### Adjustment of pressure to reach the required density of YSb (rock salt)

For YSb (rock salt), the pressure is varied until the density equals 6.27 g/cm³ within 0.02 g/cm³. Each run is a PBE calculation in GPAW. The accessible settings are limited to 0, 1.5, 3 and 4.5 GPa.

The search starts at 0 GPa, which gives 5.88 g/cm³. Pressure raises the density. With the value too low, this points to 1.5 GPa as the next setting. Result: 6.02 g/cm³.

By a linear estimate, the target lies at about 4.2 GPa. Running at the nearest available setting, 4.5 GPa, gives 6.28 g/cm³. The target of 6.27 g/cm³ is met within tolerance, and the search stops here.